A crystal with a chosen effective electron mass among crystals that contain oxygen

I looked for a crystal with an effective electron mass of 0.9 mₑ, within 0.1 mₑ, among 8 crystals that contain oxygen, working through them one at a time with PBEsol in VASP. Earlier calculations give the minimum direct gap for every candidate, and I have collected these in the following table.

| candidate | minimum direct gap (eV) |
|---|---|
| MgCd3Sn2O8 (Pm) | 0.9 |
| ScZr2AuO6 (Pmm2) | 1.8 |
| CaZnCdO3 (P3m1) | 0.6 |
| Mg3Zr2O7 (I4/mmm) | 1.3 |
| WSnO5 (Pmn2_1) | 1.1 |
| Sr3HfTi2O9 (P-3m1) | 2.4 |
| KLiMoO4 (Cm) | 4.1 |
| YScAl2O6 (Imm2) | 3.8 |

The choice was guided by earlier results for crystals that contain oxygen, where those with a larger minimum direct gap mostly also have a larger effective electron mass. My first choice was Mg3Zr2O7, and its effective electron mass turned out to be 0.3 mₑ. To bring the value up, the next candidate needed a larger minimum direct gap, so I took Sr3HfTi2O9 (2.4 eV), which gave 0.6 mₑ. On a straight line through the previous two points the target falls at a minimum direct gap of about 3.5 eV. Taking the nearest candidate left, YScAl2O6 (3.8 eV), gave 1.4 mₑ. No match turned up. Based on the rule behind the search and on what we have so far, the minimum direct gap of the crystal we are after ought to lie between 2.4 eV and 3.8 eV. The untried candidates all fall outside that range, so the search stops here, with Sr3HfTi2O9 at 0.6 mₑ as the closest result.